Task: find the pressure at which the lattice parameter c of BaCrSb2 (I4/mmm) reaches 24.2354 Å, within 0.0500 Å. Calculations with PBE in VASP 6.6.1 answer this. Permitted settings for the runs are 0, 2, 4 and 6 GPa. Intermediate values are not available.

Starting at 0 GPa gives 25.0011 Å.

The current value is too high, and pressure usually shortens the lattice parameters. The search therefore moves to 2 GPa. The result there is 24.5857 Å.

A straight-line estimate gives about 3.7 GPa. The nearest setting, 4 GPa, yields 24.2353 Å.

The result lies within the tolerance, and no further runs are needed.